Calculations with PBE in VASP 6.6.1 were used to find at which biaxial strain in the (0001) plane the minimum direct gap of Al5GaIn2N8 (P3m1) came to 0.99 eV, within 0.01 eV. Runs were possible only at -1.6, -0.8, 0, +0.8 and +1.6 %.

The first run, at 0 %, gave 0.92 eV. The result lay below the target, and a second point was needed to find the direction. At -0.8 % the value was 0.87 eV.

A linear estimate from the last two runs put the target at about +1.12 %, so the next run was at +0.8 %, the closest setting available. It gave 0.96 eV. The straight line through the two latest points met the target at about +1.33 %. At +1.6 %, the nearest available setting, the result was 0.99 eV. Since this lay within the tolerance, the search was complete.